### Search over biaxial strain in the plane normal to [001] for a given volume per atom of Ca (fcc)

For Ca (fcc), the biaxial strain in the plane normal to [001] is sought at which the volume per atom equals 43.0 Å³ within 0.1 Å³. The search uses r2SCAN as implemented in the unnamed plane-wave code. The available runs are restricted to -3.55, -1.1, -0.42 and 0 %.

The first run, at 0 %, gives 43.2 Å³.

The value so far is too high. Since stretching a crystal usually gives it more volume, the next setting lies on the side this indicates, and -0.42 % gives 43.0 Å³. The result is within tolerance, which concludes the search.